This memo records a search for the strain along [001] under uniaxial stress at which Ni3PtSi2Ge2 (Pm) reaches a density of 9.11 g/cm³, give or take 0.01 g/cm³. All runs use LDA in SIESTA. I can run the calculation at 0, +1, +2 and +3 % and at no other setting.

The first run, at +1 %, gives 9.08 g/cm³. The value so far is too low. Since stretching a crystal usually lowers its density, I moved to 0 %, which gave 9.11 g/cm³. That meets the target within tolerance. I ended the search after two runs.